# Adjusting share of Mg replaced by Zn to reach a given mean nearest-neighbour distance in MgO (rock salt)

Task: find the share of Mg replaced by Zn at which the mean nearest-neighbour distance of MgO (rock salt) reaches 2.169 Å, within 0.002 Å. Calculations with PET-OMat-S in UPET answer this. Permitted settings for the runs are 0, 25, 50, 75 and 100 %. Intermediate values are not available.

The search begins at 0 %, with a result of 2.128 Å. The opening run at the end of the available range fell short of the target. With one side excluded, 25 % is tried next. It gives 2.139 Å.

From a straight line through the last two points, the target lies near 93 %. At 100 %, the nearest setting, the result is 2.170 Å. The result lies within the tolerance, and no further runs are needed.